This section searches for the share of S replaced by Te that gives Zn5CdSe3S3 (Cm) a density of 4.92 g/cm³, with a tolerance of 0.06 g/cm³. All runs use Stillinger-Weber, as implemented in LAMMPS. The available settings are limited to 0, 33.3, 66.7 and 100 %.

The search begins at 66.7 %, with a result of 5.34 g/cm³. The result is too high. With only one point the direction is unknown, so the next run is at 100 %, giving 5.56 g/cm³. Drawing a straight line through the last two results gives about 3 % for the target. We use 0 %, the nearest available setting, and obtain 4.82 g/cm³. The runs at 0 % and 66.7 % lie on either side of the target. At 33.3 %, between them, the value is 5.10 g/cm³. Between the adjacent settings 0 % and 33.3 % the result crosses 4.92 g/cm³, but neither run is within the tolerance. Of the two, 0 % comes closest with 4.82 g/cm³. Interpolating linearly, the target would be reached near 12 %.